Using PET-MAD-S 1.6 in UPET, we searched for the share of Ge replaced by P at which WGe (P2_13) has a lattice parameter a of 4.9248 Å, within 0.0020 Å. Only 0, 6.25, 12.5 and 25 % are available as settings for the runs.

The run at 6.25 % gives 4.9579 Å. The value exceeds the target. A second run at 25 % gives 4.9261 Å. This is within the tolerance, and the search ends.